**A search among crystals that contain chromium for a chosen maximum atomic spin moment**

The task is to identify, from 11 crystals that contain chromium, a crystal whose maximum atomic spin moment equals 2.039 μB within 0.050 μB. I proceed candidate by candidate, calculating the maximum atomic spin moment with PBEsol in VASP 6.6.1. Earlier calculations provide the volume per atom of every candidate, and I collect them here.

| candidate | volume per atom (Å³) |
|---|---|
| NbCrSi3C5 (P3m1) | 11.1 |
| SrCrInO4 (I4mm) | 12.2 |
| V2CrInO8 (C2/m) | 12.4 |
| KCrO2 (C2/m) | 11.7 |
| CrWAsO (P4/nmm) | 16.9 |
| CrW3CN3 (Pm) | 9.7 |
| TaCrCN (R3m) | 9.8 |
| Ti4CrAlN2 (P-6m2) | 12.5 |
| Hf2CrN3 (C2/m) | 10.4 |
| Cr2CoRh (Heusler) | 12.2 |
| MgVCrO4 (Imma) | 10.3 |

For crystals that contain chromium, previous results indicate that the maximum atomic spin moment is mostly larger when the volume per atom is larger. This tells me which candidate to take next. The first candidate is MgVCrO4, with a maximum atomic spin moment of 2.644 μB. As the value is too high, I went on to CrW3CN3, whose volume per atom of 9.7 Å³ is smaller. The calculation gives 0.974 μB. The straight line through the previous two points meets the target at a volume per atom near 10.1 Å³. I chose TaCrCN, at 9.8 Å³, as the nearest remaining candidate and found 1.998 μB. That matches the target of 2.039 μB, and the search among the crystals is complete.